The question here is at which pressure the lattice parameter a of Al2GaInSbAs3 (P2_1) reaches 5.7727 Å, within 0.0080 Å. Calculations with PBEsol in Quantum ESPRESSO are used to answer it. Calculations are available only at the following settings: 0, 1.5, 3, 4.5 and 6 GPa.

Starting at 0 GPa, the result is 5.8896 Å. The value so far is too high. Since pressure usually shortens the lattice parameters, the next setting to try is 3 GPa, which gives 5.8057 Å. The last two runs, joined by a straight line, suggest about 4.2 GPa. We therefore try 4.5 GPa, the nearest available setting, which gives 5.7686 Å. With that, the target is met within the tolerance, and the search ends.

For reference, all of the runs discussed so far are collected in the following table in the order in which they were made.

```
pressure (GPa)   a (Å)
0               5.8896
3               5.8057
4.5             5.7686
```